We want the Young's modulus of CaO (rock salt) to come to 254.84 GPa, within 3.00 GPa, and ask which pressure achieves this. The answer comes from PBEsol calculations in Quantum ESPRESSO. The choice is restricted to 0, 4, 8, 12 and 16 GPa, since these are the only settings at which a run can be made.

At 0 GPa, the starting point, the result is 195.43 GPa. Starting at an end of the range gave a value that was too low. That leaves a single direction to search in, and the next choice is 4 GPa. It yields 212.92 GPa. A straight line through the last two runs reaches the target at about 13.6 GPa. The nearest setting available is 12 GPa, which gives 241.93 GPa. By a straight-line estimate from the two latest runs, we need about 15.6 GPa. The closest setting is 16 GPa, which gives 254.12 GPa. The search is finished, since this value is close enough to 254.84 GPa. It took four runs.

The following table summarizes each run described so far, keeping the order in which they were made.

```
pressure (GPa)  Young's modulus (GPa)
0                              195.43
4                              212.92
12                             241.93
16                             254.12
```